Reaching a wanted lattice parameter c in Bi5SbTe9 (Cm) by adjusting the share of Te replaced by S

The question for Bi5SbTe9 (Cm) is this: at which share of Te replaced by S does its lattice parameter c come to 9.7012 Å, within 0.0700 Å? Calculations with MACE-MPA-0+D3(BJ) in MACE 0.3.16 will tell us. The only settings at which we can run the calculation are 0, 11.1, 55.6, 77.8 and 100 %.

Starting at 0 %, we obtain 10.5197 Å. The first run was made at one end of the range of settings, and its value came out too high. Only settings on one side of it are left to try, so we turn next to 55.6 %, which gives 10.1040 Å.

Going on in the same direction, to 77.8 %, because the last step did not go far enough, we obtain 9.8810 Å. A linear estimate from the last two runs places the target near 96 %. The nearest setting we can use is 100 %, and there the calculation gives 9.5503 Å. Between the neighbouring settings 77.8 % and 100 % the result passes through the target of 9.7012 Å, but neither of them lands within the tolerance. The best we can offer is 100 %, at 9.5503 Å. A straight line through the two results suggests that the target corresponds to roughly 90 %.